Finding the biaxial strain in the (001) plane that gives La2TeO2 (I4/mmm) a chosen band gap

At which biaxial strain in the (001) plane does the band gap of La2TeO2 (I4/mmm) reach 2.004 eV, within 0.002 eV? Calculations with PBEsol in Quantum ESPRESSO answer this. Runs are possible only at 0, +1.5, +3 and +4.5 %.

The search starts at 0 %. The result is 2.009 eV. At the extreme setting of the first run, the value is too high. This leaves settings on one side only. The search moves to +3 %. It gives 1.979 eV. The target is bracketed by the runs at 0 % and +3 %. A run in between, at +1.5 %, gives 2.005 eV. This matches the target of 2.004 eV within the tolerance. The search stops here.